The aim is to find the share of Zr replaced by Ti giving ZrO2 (P4_2/nmc) a band gap of 3.929 eV, accurate to 0.080 eV. Each run is a PBEsol calculation in VASP 6.6.1. Only the settings 0, 25, 50, 75 and 100 % are available for runs.

The search begins with a run at 75 %, giving 2.486 eV. That is too low, and a single run does not show which way to go, so a second run is made at 50 %. It gives 3.155 eV. From a straight line through the last two runs, the target should lie near 21 %. A run at 25 %, the nearest setting on offer, gives 3.384 eV. That was a move in the right direction, though not far enough, so we go on to 0 %, which gives 3.977 eV. The result lies within the tolerance, which ends the search after four runs. Interpolated between the runs, the setting for exactly 3.929 eV is about 2.0 %.

For reference, all runs are set out here in chronological order.

| share replaced (%) | band gap (eV) |
|---|---|
| 75 | 2.486 |
| 50 | 3.155 |
| 25 | 3.384 |
| 0 | 3.977 |